For AlInSbP (P3m1), a mean nearest-neighbour distance of 2.5477 Å is wanted, with a tolerance of 0.0020 Å. The biaxial strain in the (10-10) plane is changed from run to run, and the mean nearest-neighbour distance is calculated each time with PBE in the unnamed code. Calculations can be run only at the following settings: -2.4, -1.6, -0.8 and 0 %.

To begin with, a calculation is made at 0 %. It gives 2.5840 Å.

A value that is too high has been obtained. As stretching a crystal usually moves its atoms apart, the next run is made at -1.6 %. This run yields 2.5586 Å.

A linear estimate from the last two runs puts the target at about -2.29 %. Since the nearest setting that can be used is -2.4 %, the next run is made there. It gives 2.5466 Å.

The difference from the target, 2.5477 Å, is now within the tolerance, so the search can be ended.

For reference, every run made so far is given below, in order.

| strain (%) | mean nearest-neighbour distance (Å) |
|---|---|
| 0 | 2.5840 |
| -1.6 | 2.5586 |
| -2.4 | 2.5466 |